At which share of Zr replaced by Hf does the mean nearest-neighbour distance of ZrSe2 (Pca2_1) come to 2.642 Å, within 0.001 Å? We answer this with r2SCAN calculations in VASP. The settings we can compute are limited to 0, 25, 50, 75 and 100 %.

At 50 %, the first run gives 2.647 Å.

Too high so far. Since one run gives no direction, we add a run at 0 % and get 2.656 Å.

From a straight line through the two latest points, the target should lie near 78 %. At 75 %, the nearest available setting, we get 2.642 Å.

This meets the target of 2.642 Å within the tolerance, so no further runs are needed.